### Matching a target elastic constant C11 within crystals of space group R-3m that contain gold

Among 13 crystals of space group R-3m that contain gold, I searched for one with an elastic constant C11 of 182.33 GPa, to within 7.00 GPa, calculating candidates one by one with PET-OMAD-S in UPET. From earlier calculations I already have the formation energy for every candidate, listed below.

| candidate | formation energy (eV/atom) |
|---|---|
| AuPd4 | -0.0144 |
| Ca4Au2PbBi | -0.7437 |
| Zn4GaAuOs2 | 0.2615 |
| AuSbS2 | -0.0553 |
| Lu4Ag2AuRu | -0.5262 |
| Ag4Au | -0.0169 |
| AlAuTe2 | -0.1388 |
| Lu4Ag2AuIr | -0.6499 |
| Li4Au | -0.1496 |
| AuPt | 0.0355 |
| Al4AuPd | -0.5333 |
| Lu4Ag2AuPt | -0.7288 |
| GaAuTe2 | -0.1188 |

Among crystals of space group R-3m that contain gold, a higher formation energy has mostly gone with a higher elastic constant C11 in earlier results, so I let that guide which candidate to try. I start with AuSbS2, which gives 123.53 GPa. The result is too low. Next is AuPt, whose formation energy is higher at 0.0355 eV/atom, and it gives 321.35 GPa. Drawing a straight line through the two most recent results, the target corresponds to a formation energy of roughly -0.0283 eV/atom. Of the candidates left, Ag4Au (-0.0169 eV/atom) is nearest, and its result is 184.06 GPa. Ag4Au meets the target with 184.06 GPa, after three runs.